We determine the biaxial strain in the (001) plane at which the strain normal to the plane of WMoTe2Se2 (P2_1/m) reaches -1.599 % within 0.200 %, using PBE+D3(BJ) calculations in VASP. Calculations are available only at the following settings: -1.6, -0.8, +0.8 and +1.6 %.

The search starts at +1.6 %, giving -2.178 %. It is known that a crystal that is stretched in a plane usually gets thinner across it. As the value so far is too low, the search moves to -0.8 %, which gives 1.044 %.

Taking the last two results as linear gives about +1.17 % for the target. The nearest available setting is +0.8 %, with -1.112 %. No setting meets the tolerance. The target of -1.599 % lies between the results for +0.8 % and +1.6 %, which are neighbouring settings, but neither result is close enough. The closest is +0.8 %, at -1.112 %. Linear interpolation between the two places the target at about +1.17 %.

The table below lists every run in the sequence in which it was carried out.

```
strain (%),normal strain (%)
1.6,-2.178
-0.8,1.044
0.8,-1.112
```